At which share of S replaced by N does the lattice parameter b of ScS (rock salt) reach 3.688 Å, within 0.020 Å? Calculations with PBE in VASP can answer this. Runs were possible at a fixed set of settings only. These were 0, 33.3, 66.7 and 100 %.

The first run is at 33.3 %. It gives 3.651 Å. This falls short of the target. A single run cannot show the trend, so we test 0 %. It gives 3.695 Å. The value is within the tolerance. No further runs are needed.